Here the search runs over crystals, not settings: 9 films that contain bromine, each calculated in turn with HSE06 in VASP, until one has an ionisation energy of 6.941 eV within 0.080 eV. The crystal structures were relaxed beforehand with another method, PBEsol. Each candidate's band gap is known from earlier calculations and is shown below.

| candidate | crystal structure | film | band gap (eV) |
|---|---|---|---|
| Cs2PtI2Br4(110) | – | 8 Å, I at the surface | 1.7 |
| MgSn2Br6(10-10) | P-31m | 12.3 Å | 2.9 |
| Cs2PtH2Br4(110) | – | 8 Å, H at the surface | 3.7 |
| Li2BrCl(11-20) | P3m1 | 8.0 Å | 6.5 |
| KSn2AsBr2(11-20) | P-6m2 | 4.2 Å | 1.8 |
| InBr(010) | Cmcm | 12.1 Å | 1.6 |
| RbBr(110) | CsCl type | 17.3 Å | 4.7 |
| Sr2Ca2H7Br(010) | – | 14 Å, Br at the surface | 4.2 |
| In2IBr(010) | Amm2 | 11.6 Å | 1.7 |

We can use a trend from earlier results: in films that contain bromine, a larger band gap usually comes with a higher ionisation energy.

First comes InBr(010): 4.443 eV. That is too low, so the next crystal should have a larger band gap: RbBr(110), with 4.7 eV. It gives 5.850 eV. Since the value is too low, the next candidate has a larger band gap: Li2BrCl(11-20) with 6.5 eV, giving 8.127 eV. Here the search finds nothing. Going by the results and by the rule that guided the search, the band gap of the wanted crystal should lie between 4.7 eV and 6.5 eV. No untried candidate has a band gap in that range. Of all results, the one for RbBr(110) came closest, at 5.850 eV.